Question: at which biaxial strain in the (001) plane does the band gap of HfO2 (P2_1/c) reach 3.975 eV, within 0.010 eV? Calculations with PBEsol in CP2K are used to find out. Calculations are limited to -3, -1.5, 0, +1.5 and +3 %.

The first setting tried is 0 %, which gives 3.937 eV.
With the value below target, the next run goes to +1.5 % to see the trend. It gives 3.905 eV.
A straight line through the last two runs reaches the target at about -1.8 %. The nearest available setting is -1.5 %, which gives 3.978 eV.
Target reached, and the search ends after three runs.